For LiTaO3 (R3c), I searched for the strain along [11-20] under uniaxial stress that gives a transverse strain of -0.085 % within 0.020 %, using PBEsol in VASP 6.6.1. The setting can only take the values -1, -0.5, +0.5 and +1 %.

At -0.5 % the result is 0.103 %. The value so far is too high. Since a crystal that is stretched in one direction usually shrinks across it, the next setting to try is +0.5 %, which gives -0.097 %. This meets the target within the tolerance. Total: two runs.